Among 13 films that contain boron, the aim is to find a crystal with an ionisation energy of 5.66 eV, within 0.09 eV. The calculations use HSE06 in VASP 6.6.1 and treat one candidate at a time. Structural relaxation had been done earlier, with PBEsol.

Values of the band gap for all candidates come from earlier calculations and are shown here.

```
candidate	crystal structure	film	band gap (eV)
GaBP2(11-20)	P3m1	5.2 Å	0.655
B2SbAs(11-20)	R3m	3.5 Å	1.852
B3BiSbAs(11-20)	P3m1	7.3 Å	0.879
Al2B2SbAs3(010)	Cm	9.3 Å	1.102
Al5B2N7(110)	–	11 Å, B at the surface	2.483
NaBS2(010)	P2_1/c	8.2 Å	3.261
AlInBAs3(100)	Imm2	3.8 Å	1.280
AlBP2(11-20)	R3m	7.0 Å	1.508
NaBH4(001)	P4_2/nmc	8.7 Å	6.907
VBS4(100)	I-4	5.1 Å	1.596
Al2BAs2P(010)	–	11 Å, P at the surface	1.294
AlGa2BAs4(11-20)	P3m1	9.6 Å	1.538
BP(110)	zinc blende	6.4 Å	1.417
```

The search is guided by earlier results for films that contain boron, in which those with a larger band gap mostly also have a higher ionisation energy. B3BiSbAs(11-20) is calculated first. Its ionisation energy is 5.01 eV. The result is too low. Turning to a larger band gap, the next candidate is B2SbAs(11-20) (1.852 eV), which gives 5.67 eV. The crystal therefore meets the condition, and no further candidates need to be checked.